This protocol describes a search for the pressure at which the density of states near the Fermi level of WMoP2I2 (P-6m2) equals 0.584 states/eV per atom within 0.005 states/eV per atom. All runs use PBE+D3(BJ) in GPAW 26.7.0. For this question, only the settings 0, 1, 2, 3 and 4 GPa are open to us in the runs.

We begin with 0 GPa, which yields 0.679 states/eV per atom. The first run used a setting at one end of the available range, and its result came out too high. Only settings on one side are left to try, so the next run uses 2 GPa. It gives 0.623 states/eV per atom. The last two runs, joined by a straight line, point to roughly 3.4 GPa. At 3 GPa, the nearest setting available, the result is 0.602 states/eV per atom. From a linear estimate through the two most recent runs, the target should lie at about 3.9 GPa. The next run is at 4 GPa, the nearest available setting, and gives 0.584 states/eV per atom. That is close enough to the target, and no further run is needed.

The following table summarises the runs in the sequence in which they were performed.

```
pressure (GPa),DOS within 0.2 eV of the Fermi level (states/eV per atom)
0,0.679
2,0.623
3,0.602
4,0.584
```